Which of the crystals that contain oxygen has the mean nearest-neighbour distance I want?

I look for a mean nearest-neighbour distance of 1.8916 Å, within 0.0200 Å, among 10 crystals that contain oxygen. The calculations are done with SevenNet-0 in SevenNet 0.13.0, one crystal at a time.

The following table gives the mean atomic mass of the candidates, which is known beforehand.

| candidate | mean atomic mass (u) |
|---|---|
| NaLiTa2O6 (P4/mmm) | 48.78 |
| HfSiO4 (I-4m2) | 45.10 |
| Sr2CrO4 (I4/mmm) | 41.60 |
| MgZn4CdO6 (Cm) | 41.19 |
| NaCu3O2 (R-3m) | 40.94 |
| SrHfRu2O6 (Fm-3m) | 56.42 |
| LiSiBO4 (I-4) | 15.69 |
| Zr2SnPbO6 (P4/mmm) | 60.44 |
| SnSiO4 (Pc) | 35.13 |
| MgGeO3 (Cm) | 28.99 |

For crystals that contain oxygen, I know from earlier results that the mean nearest-neighbour distance mostly rises with the mean atomic mass. Where I need a larger mean nearest-neighbour distance, I pick a candidate whose mean atomic mass is higher. I start with MgZn4CdO6, whose mean nearest-neighbour distance comes out at 2.0142 Å. The result is too high. The next candidate should have a lower mean atomic mass, so I take SnSiO4, with 35.13 u, and obtain 1.7413 Å. Drawing a straight line through the two latest points, I expect the target at a mean atomic mass of about 38.47 u. I take NaCu3O2, at 40.94 u, the nearest one left, and obtain 1.8993 Å. The result lies within the tolerance of the target, which makes this the crystal I wanted.